## Strain along [11-20] under uniaxial stress and the uniaxial stress of WS2 (P6_3/mmc)

At which strain along [11-20] under uniaxial stress does the uniaxial stress of WS2 (P6_3/mmc) reach -4.927 GPa, within 0.500 GPa? Calculations with GFN1-xTB in tblite 0.8.0 answer this. We can compute results at -2.4, -1.2, +1.2 and +2.4 %, and at no other setting.

A first run at +1.2 % gives 2.213 GPa.

The current result is too high. Because more stretching needs more tensile stress, the search turned to -1.2 %, which gave -2.481 GPa.

A linear estimate from the last two runs points to about -2.5 %. We run the closest setting, -2.4 %, and get -5.234 GPa.

The result lies within the tolerance. No further runs are needed.